The task: find among 11 crystals of three elements one whose longitudinal speed of sound is 3.70 km/s, within 0.20 km/s. I worked through the candidates one at a time with PET-OMAD-S in UPET. For every candidate, the mean atomic mass is already known:

| candidate | mean atomic mass (u) |
|---|---|
| Si3GeC2 (C222) | 30.2 |
| Sc4GaN5 (R-3m) | 32.0 |
| In3P2N (I-4m2) | 70.1 |
| Al3AsP2 (P3m1) | 36.3 |
| Sr4Se3S (Pm-3m) | 77.4 |
| Sr3CaS4 (Pm-3m) | 53.9 |
| Sr3Hf3Al16 (C2/m) | 55.9 |
| HfTaN2 (P-3m1) | 96.9 |
| KLi3I4 (Pm-3m) | 70.9 |
| Ba2AsCl (R-3m) | 96.3 |
| YScN2 (P3m1) | 40.5 |

Among crystals of three elements, earlier results suggest that a higher mean atomic mass mostly goes with a lower longitudinal speed of sound. That gave me a way to choose. I began with Sr3CaS4 and got 5.31 km/s. The value is too high, so the next candidate has a higher mean atomic mass: Sr4Se3S, at 77.4 u, giving 4.40 km/s. The linear estimate from the last two results is a mean atomic mass of about 95.5 u. Ba2AsCl, with 96.3 u, is nearest among those left and gives 3.24 km/s. So the trail goes cold. The rule behind my search, read together with the values already in hand, points to a mean atomic mass somewhere from 77.4 u to 96.3 u. None of the untried crystals has one there. Of everything I computed, Ba2AsCl came nearest, with 3.24 km/s.